# Picking one of the crystals that contain hafnium by its formation energy

We look for a formation energy of −1.41 eV/atom, within 0.06 eV/atom, among 11 crystals that contain hafnium. The formation energy is calculated with PBEsol in VASP, one candidate at a time. First, the mean nearest-neighbour distance of every candidate. Earlier calculations give these values:

```json
[
  {"candidate": "HfTiGe2", "structure": "Pmma", "mean nearest-neighbour distance (Å)": 2.68},
  {"candidate": "HfWN2", "structure": "Cm", "mean nearest-neighbour distance (Å)": 2.19},
  {"candidate": "Hf3CN2", "structure": "Immm", "mean nearest-neighbour distance (Å)": 2.26},
  {"candidate": "LaZrHf2", "structure": "Pmm2", "mean nearest-neighbour distance (Å)": 3.09},
  {"candidate": "HfCo", "structure": "CsCl type", "mean nearest-neighbour distance (Å)": 2.69},
  {"candidate": "HfSnSe4", "structure": "I-4", "mean nearest-neighbour distance (Å)": 2.52},
  {"candidate": "Hf3SiO8", "structure": "P2/m", "mean nearest-neighbour distance (Å)": 1.95},
  {"candidate": "Hf2CrN3", "structure": "C2/c", "mean nearest-neighbour distance (Å)": 2.16},
  {"candidate": "ZrHf4Ta5Si6", "structure": "P3", "mean nearest-neighbour distance (Å)": 2.64},
  {"candidate": "HfSn3Se8", "structure": "Cmmm", "mean nearest-neighbour distance (Å)": 2.79},
  {"candidate": "Zr2HfVN4", "structure": "C2/m", "mean nearest-neighbour distance (Å)": 2.19}
]
```

Among crystals that contain hafnium, a larger mean nearest-neighbour distance mostly goes with a higher formation energy, according to earlier results. That helps us pick the next candidate. First candidate: Zr2HfVN4. Its formation energy is −1.74 eV/atom. We are below the target. So we look for a larger mean nearest-neighbour distance. Hf3CN2, at 2.26 Å, gives −1.72 eV/atom. The result is too low. We move to a larger mean nearest-neighbour distance and take HfSnSe4 (2.52 Å). It gives −0.57 eV/atom. After three runs, the search stops here without a match. The results so far, read together with the rule that guided the search, put the wanted mean nearest-neighbour distance between 2.26 Å and 2.52 Å. None of the untried candidates falls in that range. The closest result was for Hf3CN2, at −1.72 eV/atom.